Finding the biaxial strain in the (110) plane at which LaRu2Ge2 (I4/mmm) reaches a given minimum optical phonon frequency

At what biaxial strain in the (110) plane does the minimum optical phonon frequency of LaRu2Ge2 (I4/mmm) reach 99.7 cm⁻¹, to within 0.7 cm⁻¹? We answer this with calculations using PBEsol in the unnamed code. In this exercise the calculations can be carried out only at the settings -2, -1, 0, +1 and +2 %, so the answer must be chosen from among these values.

Our first run is made at 0 %, and it gives 104.8 cm⁻¹.

This is too high, and a single run does not tell us which way to go, so we make a second run at +1 %. It gives 100.1 cm⁻¹. This meets the target: at +1 % the value is 100.1 cm⁻¹, after two runs in all.